Reaching a set in-plane stress in Mg3Sb2 (P-3m1) by adjusting the biaxial strain in the (0001) plane

This section searches for the biaxial strain in the (0001) plane at which Mg3Sb2 (P-3m1) has an in-plane stress of 1.4 GPa, within 0.3 GPa. The runs use PBE in SIESTA 5.4.2. At present, the runs are limited to -3, -1.5, +1.5 and +3 %.

First, at -3 %: -3.3 GPa. So far the result is too low, and more stretching needs more tensile stress. This points to -1.5 % as the next setting. It gives -1.5 GPa. By a linear estimate from the last two runs, the target lies at about +0.9 %. Running at +1.5 %, the nearest available setting, gives 1.3 GPa. Since this lies within the tolerance of the target, no further runs are needed.